# Search among crystals that contain lead for a specified Young's modulus

Calculations with PBE in VASP were performed for one candidate at a time, in order to identify among 10 crystals that contain lead one whose Young's modulus is 123 GPa, within 3 GPa. The candidates are listed below together with their formation energy, as determined in earlier calculations.

| candidate | structure | formation energy (eV/atom) |
|---|---|---|
| Sn4PbSe5 | I4/mmm | −0.4602 |
| YPb3 | Cu3Au type | −0.3005 |
| ZrHfPb2O6 | Cm | −2.5469 |
| Y3PbC | Pm-3m | −0.6144 |
| SnPb4Se5 | I4/mmm | −0.5414 |
| SnPbTe2 | P4/mmm | −0.3444 |
| SrTi2PbO6 | Pmm2 | −2.7489 |
| SnPbTe2 | R-3m | −0.3483 |
| PbSbAsO6 | P312 | −1.3468 |
| BaSn2PbO6 | P4/mmm | −1.7592 |

Earlier results for crystals that contain lead show that those with a higher formation energy mostly have a lower Young's modulus. This relation was used to guide the choice of candidates.

First, BaSn2PbO6 was calculated, yielding a Young's modulus of 207 GPa. A crystal with a higher formation energy was needed after this high value, and YPb3, at −0.3005 eV/atom, was calculated, giving 27 GPa. A straight line through the last two results indicates a formation energy near −1.0785 eV/atom. Among those left, PbSbAsO6 (−1.3468 eV/atom) is nearest and gave 123 GPa. This crystal is thus the one that was looked for, and no further candidates were calculated.